A crystal with the target band gap among crystals of space group R3m

The question is which of 11 crystals of space group R3m reaches a band gap of 1.60 eV within 0.06 eV. Each candidate gets its own PBE calculation in Elk 10.4.9. Before these calculations I relaxed the structures with PBEsol. The mean atomic mass is already known for every candidate and is listed below.

```
candidate	mean atomic mass (u)
AlInAs2	72.91
AlInP2	50.94
CsGeCl3	62.38
Ge3Sn	84.15
GaInSb2	107.02
TiCdAsP	66.54
Ga2BiAs	105.84
CsGeBr3	89.05
GaAlP2	39.66
ZrNbCN	52.54
Na2Li2SeO	25.81
```

In earlier results for crystals of space group R3m, the mean atomic mass and the band gap mostly move in opposite directions, with a higher mean atomic mass usually meaning a smaller band gap. This guides my choice. The first candidate is CsGeCl3, and its band gap comes out as 1.30 eV. The result is too low. Next is AlInP2, whose mean atomic mass is lower at 50.94 u, and it gives 1.39 eV. That is too low, so I take a crystal with a lower mean atomic mass: GaAlP2, with 39.66 u. It gives 1.58 eV. I stopped here, since this crystal fits the target of 1.60 eV.